This part of the data set records a search for the biaxial strain in the (0001) plane that brings the density of Hf2Ta3V2C7 (R3m) to 11.962 g/cm³, to within 0.030 g/cm³, using calculations with MACE-MPA-0 in MACE. Because runs are possible only at -1.2, 0, +1.2 and +2.4 %, any setting outside this list lies beyond what the data set can address.

At 0 %, the starting point, the calculation yields 11.776 g/cm³.

The value so far was too low, and since stretching a crystal usually lowers its density, the search moved to -1.2 %, which gave 11.961 g/cm³. This meets the target of 11.962 g/cm³ within the tolerance, and the search stopped after two runs in total.